This section looks for a crystal among 10 crystals of two elements whose density of states near the Fermi level is 0.31 states/eV per atom, give or take 0.05 states/eV per atom. Candidates are calculated one by one with PBEsol in VASP.

Each candidate's volume per atom has been calculated before, and the values are gathered here.

| candidate | volume per atom (Å³) |
|---|---|
| Fe3Sb (Cu3Au type) | 13.312 |
| In4Au (I4_1/a) | 24.030 |
| Ti2W (I4/mmm) | 16.023 |
| CoAu3 (Cu3Au type) | 15.567 |
| Mn3Pd (Cu3Au type) | 11.436 |
| ScSb (rock salt) | 24.499 |
| Co2Rh (CdI2 type) | 11.710 |
| Ti3Ni2 (P-3m1) | 14.801 |
| Zr2Cd (I4/mmm) | 21.362 |
| TiW (P3m1) | 16.204 |

Among crystals of two elements, earlier results indicate that the volume per atom and the density of states near the Fermi level tend to move in opposite directions. This is used to guide the choice. Our first calculation, for Zr2Cd, yields 0.79 states/eV per atom. With the result above the target, we try ScSb, whose volume per atom of 24.499 Å³ is larger. Its result is 0.18 states/eV per atom. The last two results, joined by a straight line, suggest a volume per atom of about 23.830 Å³. The closest remaining match is In4Au, with 24.030 Å³, giving 0.41 states/eV per atom. No untried candidate has a volume per atom between 24.030 Å³ and 24.499 Å³, which is where the results so far and the search rule place the wanted crystal. The search therefore ends here without a hit, with In4Au closest at 0.41 states/eV per atom.